Hf2TiMoO8 (Pmm2): lattice parameter b as controlled by pressure

The aim is to find the pressure at which Hf2TiMoO8 (Pmm2) has a lattice parameter b of 7.096 Å (tolerance 0.010 Å). Calculations were run with MACE-MPA-0 in MACE 0.3.16. The available settings are limited to 0, 4, 8 and 16 GPa.

The search begins at 8 GPa, which yields 7.043 Å. The current value is too low, and pressure usually shortens the lattice parameters. The search therefore continued with 0 GPa, which produced 7.178 Å.

Drawing a straight line through the last two results puts the target near 4.9 GPa. At 4 GPa, the nearest setting available, the value is 7.089 Å. That lies close enough to 7.096 Å, and the search stops after three runs.